Our task is to find the pressure for which the band gap of Zr3PbO4F6 (Fm-3m) comes to 2.454 eV, allowing a deviation of 0.020 eV. The calculations are done with vdW-DF-cx in SIESTA 5.4.2. The structures themselves come from an earlier relaxation with PBEsol, not from the method used for the properties. Only a fixed set of settings is available for the runs, namely 0, 4, 8, 12 and 16 GPa.

The first run, at 8 GPa, gives 2.623 eV. The value is above the target. With only one point we cannot yet say in which direction to move, so we try 12 GPa next and get 2.544 eV.

Drawing a straight line through the last two results, we expect the target near 16.6 GPa. We take the closest setting we can, 16 GPa, and get 2.465 eV. The value is within the tolerance, which completes the search after three runs.